One candidate at a time, PBEsol runs in GPAW 26.7.0 look for a crystal among 15 crystals of four elements with a volume per atom of 29.546 Å³, within 0.900 Å³.

Known mean atomic mass of the candidates:

| candidate | structure | mean atomic mass (u) |
|---|---|---|
| Hg4TeSeS2 | P3m1 | 134.13 |
| CoNiRuSi6 | Imm2 | 43.02 |
| CdPb2SeS2 | P-3m1 | 111.65 |
| ZrHfTi2O8 | P1 | 41.12 |
| NaTlSb2Se4 | C2/m | 98.35 |
| CdSn2Pb3Te6 | Cmmm | 144.75 |
| K2AgBiI6 | Fm-3m | 115.64 |
| Al2Ga2Bi3As | Fmm2 | 111.91 |
| ZrHfSi2O8 | P2 | 37.82 |
| Na2AlGaTe4 | Pc | 81.64 |
| Y2HfTiO7 | Cm | 46.92 |
| ZrTi3CrN5 | Cm | 35.69 |
| Sc2AgGeN4 | P-6m2 | 40.80 |
| CrCuSnS4 | Imma | 51.78 |
| MgZnPI | P3m1 | 61.89 |

The choice is guided by earlier results for crystals of four elements: a higher mean atomic mass has mostly come with a larger volume per atom.

CrCuSnS4 comes first. Its volume per atom is 18.311 Å³. Since the result falls short of the target, the next candidate is chosen with a higher mean atomic mass. This is NaTlSb2Se4, with a mean atomic mass of 98.35 u, and its calculation yields 26.417 Å³. Linear estimate: a mean atomic mass of about 116.33 u. Nearest remaining candidate K2AgBiI6 (115.64 u), result 42.075 Å³. A straight line through the two latest results reaches the target at a mean atomic mass of about 101.81 u. Next is CdPb2SeS2, the closest left at 111.65 u, giving 24.297 Å³. To go up, the next choice is Al2Ga2Bi3As, whose mean atomic mass of 111.91 u is higher. It gives 29.338 Å³. The result meets the target of 29.546 Å³, which ends the search with this crystal.